Selecting among crystals that contain lead by effective hole mass

Which of 10 crystals that contain lead has an effective hole mass of 1.4 mₑ, within 0.1 mₑ? To answer this, the effective hole mass is calculated with PBEsol in VASP for one candidate after another.

The following table gives the minimum direct gap of the candidates, based on earlier calculations.

```
candidate	minimum direct gap (eV)
Si4PbC5 (I-4)	2.34
HfTi2Pb3O9 (Cmm2)	2.50
WPbO4 (I4_1/a)	3.19
CsKPb2Br6 (P4/mmm)	1.45
Pb2TeS5 (C2/c)	0.82
MgPb2TeSe2 (I4/mmm)	0.93
ZrAl2PbO6 (Imm2)	3.10
Cs2Pb2Br3Cl3 (Pmm2)	1.69
Hf2SiPbO8 (Imm2)	1.03
BaZrSnPbO6 (Pmm2)	3.08
```

Among crystals that contain lead, a larger minimum direct gap has mostly gone together with a larger effective hole mass in earlier results, and the search uses this to choose the next candidate.

1. We start with Pb2TeS5, which gives 0.4 mₑ.
2. Since the value is too low, the next choice is HfTi2Pb3O9, with a larger minimum direct gap of 2.50 eV. The result is 0.5 mₑ.
3. This is too low, so the next candidate has a larger minimum direct gap: WPbO4, whose minimum direct gap is 3.19 eV. It gives 1.4 mₑ.

With this result, the search for a crystal near 1.4 mₑ is complete.